Among 9 crystals that contain tungsten, we look for one with a basal-plane phonon-limited resistivity at 300 K of 13.2 μΩ cm ± 0.7 μΩ cm. Candidates are calculated one by one with r2SCAN in the unnamed code.

Known Drude plasma energies from earlier calculations, one per candidate:

\begin{tabular}{lr}
\hline
candidate & Drude plasma energy (eV) \\
\hline
WSi (WC type) & 3.9 \\
WGe (WC type) & 3.6 \\
IrW (P4/mmm) & 7.4 \\
WC (WC type) & 3.1 \\
CuW (P4/mmm) & 7.2 \\
Ti3Zn2W (P4/mmm) & 3.4 \\
WMoC (P3m1) & 6.8 \\
TiAlWMo (P4mm) & 3.1 \\
NbWMo2 (P4/mmm) & 7.6 \\
\hline
\end{tabular}

Earlier calculations on crystals that contain tungsten show Drude plasma energies and basal-plane phonon-limited resistivities at 300 K mostly moving in opposite directions: a higher Drude plasma energy tends to come with a lower basal-plane phonon-limited resistivity at 300 K. The search relies on this.

WMoC is calculated first and gives 17.2 μΩ cm. To bring the value down, the next choice has a higher Drude plasma energy: NbWMo2, with 7.6 eV, giving 4.1 μΩ cm. A straight line through the last two results puts the target at a Drude plasma energy of about 7.0 eV. Of the remaining candidates, CuW comes nearest (7.2 eV) and gives 12.8 μΩ cm. CuW gives 12.8 μΩ cm and thus meets the target of 13.2 μΩ cm.